## Looking for the strain along [0001] under uniaxial stress that gives CdTe (wurtzite) the wanted volume per atom

At which strain along [0001] under uniaxial stress does the volume per atom of CdTe (wurtzite) come to 34.241 Å³, give or take 0.020 Å³? We answer this with bond-order runs in LAMMPS. The available settings are limited to -1, -0.5, 0, +0.5 and +1 %, and the answer must be sought among these.

We started at +0.5 % and got 34.167 Å³. +1 % is the next setting to try, since the current value is too low and stretching a crystal usually gives it more volume. It comes out at 34.244 Å³. That matches 34.241 Å³ within the tolerance. Search finished.